Searching crystals of space group R3m for a target minimum direct gap

Calculations with the unnamed plane-wave code at the r2SCAN level are applied to 16 crystals of space group R3m, one at a time, to find a crystal whose minimum direct gap is 1.619 eV within 0.100 eV. The mean nearest-neighbour distance of each candidate is known from earlier calculations and is listed in the following table.

| candidate | mean nearest-neighbour distance (Å) |
|---|---|
| Al4In4Sb3AsP4 | 2.474 |
| Zn3Be2Te3Se2 | 2.415 |
| AuCSN | 1.515 |
| CdS | 2.545 |
| Zn2CdHgTe4 | 2.712 |
| ZnAlGaO4 | 1.922 |
| SnPbO3 | 2.113 |
| YSc3InN5 | 2.287 |
| HgZnTe2 | 2.700 |
| Si3SnO8 | 1.626 |
| CaZn3O4 | 1.988 |
| NaNbO3 | 2.011 |
| GaInGeO4 | 2.002 |
| ZnCdTe2 | 2.698 |
| Al2GaIn2N5 | 1.946 |
| Ga2O3 | 1.941 |

Earlier results for crystals of space group R3m show that those with a larger mean nearest-neighbour distance mostly have a smaller minimum direct gap, and this trend guided the choice of candidates.

Al4In4Sb3AsP4 is taken as the first candidate and yields 0.695 eV. Since the target is undershot, the next candidate is SnPbO3, whose mean nearest-neighbour distance is smaller at 2.113 Å, and it returns 3.001 eV. Drawing a straight line through the two most recent results places the target at a mean nearest-neighbour distance of roughly 2.329 Å, which leads to YSc3InN5 (2.287 Å) and a result of 1.712 eV. As this result meets the target within the tolerance, this crystal is the one being looked for, and the search was complete after three runs.